## Adjusting pressure to set the density of Al4P2TeSe (Fmm2)

For Al4P2TeSe (Fmm2), the pressure giving a density of 4.274 g/cm³, within 0.030 g/cm³, was sought. The runs used PBEsol in VASP 6.6.1. Runs were available for 0, 1.5, 3 and 6 GPa, and only for these.

At 3 GPa, the starting point, the result was 4.043 g/cm³.

The value so far was too low. Because pressure raises the density, the next run used 6 GPa, which gave 4.275 g/cm³.

With this the target of 4.274 g/cm³ was met within the tolerance, and the search stopped.

Interpolation between the runs put exactly 4.274 g/cm³ at about 5.99 GPa.